### Setting the biaxial strain in the (0001) plane to get the target minimum direct gap for ScGa2InO6 (R3)

The question was what biaxial strain in the (0001) plane brings the minimum direct gap of ScGa2InO6 (R3) to 2.491 eV, give or take 0.010 eV. I searched for the answer with PBEsol in GPAW. The atomic positions and cells were taken from a prior PBE relaxation. I can't choose the setting freely. The runs can be done at 0, +0.8, +1.6 and +2.4 % and at no other values.

I started at 0 % and got 2.561 eV.

The value from my first run was too high, and that run had used the last setting available in that direction. That left one side only, so I tried +0.8 % and got 2.498 eV.

That falls within the tolerance, so I did not need further runs. It took two runs in all.